**Selecting from crystals that contain fluorine by band gap**

The task is to find, among 11 crystals that contain fluorine, one whose band gap is 2.4 eV within 0.3 eV. Calculations use HSE06@PBE in GPAW 26.7.0, one crystal at a time. All crystal structures had first been relaxed with r2SCAN. Already available for all candidates is the mean atomic mass:

| candidate | mean atomic mass (u) |
|---|---|
| SrZnF4 (Cmc2_1) | 38.17 |
| KBaGeO3F (P-6m2) | 45.15 |
| KHF2 (I4/mcm) | 19.53 |
| CsBiF4 (R-3m) | 69.65 |
| CsBiF6 (R-3) | 56.98 |
| Pb2OF2 (Cmmm) | 93.68 |
| Cs3CdPb2F9 (P-3m1) | 73.10 |
| BiOF (Pbcm) | 81.33 |
| BaAlBO3F2 (P-62c) | 32.64 |
| Y2PF3 (Cmmm) | 44.30 |
| Ba2NF (R-3m) | 76.92 |

The choice is guided by earlier results for crystals that contain fluorine: where the mean atomic mass is higher, the band gap is mostly smaller.

1. The first candidate is CsBiF4. Its band gap comes out at 6.1 eV.
2. The result exceeds the target, so the search moves to a higher mean atomic mass: Pb2OF2 (93.68 u) yields 2.3 eV.

The match to 2.4 eV identifies this crystal as the one sought. Two runs were made in all.